Data on MgCd2HgS4 (I-42m): biaxial strain in the (001) plane and the resulting in-plane stress

The aim is to find the biaxial strain in the (001) plane at which the in-plane stress of MgCd2HgS4 (I-42m) reaches -0.259 GPa, to within 0.050 GPa. The in-plane stress is calculated with mBEEF in VASP 6.6.1. Calculations are available only at the following settings: -1, -0.5, +0.5 and +1 %.

A first calculation at +0.5 % gives 0.268 GPa. The next run uses -1 % and gives -0.566 GPa. This choice follows from the value so far being too high, since more stretching needs more tensile stress. A linear estimate based on the last two runs gives about -0.45 %. Taking the nearest available setting, -0.5 %, the result is -0.278 GPa. The result agrees with the target of -0.259 GPa within the tolerance, so the search stops here.